Out of 11 films that contain cadmium, the search looks for one with a work function of 4.11 eV ± 0.06 eV. Each candidate is calculated in turn with PBEsol in VASP. Earlier calculations give the following values of mean nearest-neighbour distance for the candidates.

```
candidate,crystal structure,film,mean nearest-neighbour distance (Å)
CdCoF4(010),Cmmm,3.5 Å,2.07
LiCdO2(11-20),R-3m,6.4 Å,2.00
MgCdAg(001),–,"10 Å, Cd at the surface",2.83
Al4CdPt(11-20),R-3m,6.4 Å,2.56
Y3CdHg2Pt3(110),–,"8 Å, Hg at the surface",2.83
MgCd3(0001),P6_3/mmc,7.5 Å,3.06
La2CdPd4Pb(10-10),P-3m1,12.1 Å,2.79
Li2CdGe2Sn(11-20),R3m,8.9 Å,2.68
Mn2CdO3(001),–,"7 Å, Mn at the surface",2.20
CdPb(11-20),R-3m,11.8 Å,3.13
Mg10Zn3Cd2O15(100),–,"13 Å, Cd at the surface",2.07
```

The choice of candidate is guided by earlier results for films that contain cadmium: where the mean nearest-neighbour distance is larger, the work function is mostly smaller.

1. Calculated first, CdPb(11-20) has a work function of 3.84 eV.
2. Since the result is below target, MgCd3(0001) is chosen for its smaller mean nearest-neighbour distance of 3.06 Å. It gives 4.08 eV.

With this result the target of 4.11 eV is met within the tolerance, and this crystal is therefore the answer.